# On the choice of strain along [11-20] under uniaxial stress that gives GaN (wurtzite) a desired minimum direct gap

The question here is at which strain along [11-20] under uniaxial stress the minimum direct gap of GaN (wurtzite) reaches 1.726 eV, within 0.004 eV, and calculations with vdW-DF-cx in SIESTA are used to answer it. At our disposal are runs at the settings 0, +0.5, +1 and +1.5 % and at no others, and it is within this set that the answer has to be found.

A first calculation at 0 % yields 1.812 eV. The search began at an end of the available settings, where the result proved too high. With every remaining option on the opposite side, the natural next step was +1 %, and it produced 1.755 eV.

Drawing a straight line through the last two points, one expects the target near +1.51 %. The run at +1.5 %, the nearest setting to this, yields 1.726 eV. The value is within the tolerance, so the search stops at this point.